**Finding the biaxial strain in the (001) plane at which TiRuPb2O6 (Pmm2) reaches a target volume per atom**

At which biaxial strain in the (001) plane the volume per atom of TiRuPb2O6 (Pmm2) comes to 13.04 Å³, within 0.02 Å³, is settled here by calculations with MACE-MPA-0 in MACE. Within this work, runs are possible at -1.6, -0.8, 0, +0.8 and +1.6 % and at no other settings.

A first run is made at 0 % and gives 12.83 Å³. It is known that stretching a crystal usually gives it more volume. With the present value too low, the next run therefore uses +0.8 %, which yields 12.93 Å³. Linear estimation from the last two runs gives about +1.68 %. Of the available settings, +1.6 % lies nearest, and it yields 13.03 Å³. Since this result is close enough to the target of 13.04 Å³, the search ends.